# TiSi2C3 (P3m1): setting the volume per atom by way of the strain along [0001] under uniaxial stress

Here the task is to find which strain along [0001] under uniaxial stress gives TiSi2C3 (P3m1) a volume per atom of 11.54 Å³, within 0.01 Å³, and PET-OMat-S calculations in UPET do the work. Now, runs can be done at 0, +1, +2 and +3 %, but not at any other setting.

First we try 0 %. That gives 11.39 Å³.

What we have so far is too low. Physics helps here: stretching a crystal usually gives it more volume. Following that, the next setting is +2 %, and it gives 11.54 Å³.

This lands close enough to 11.54 Å³, so we are done after two runs.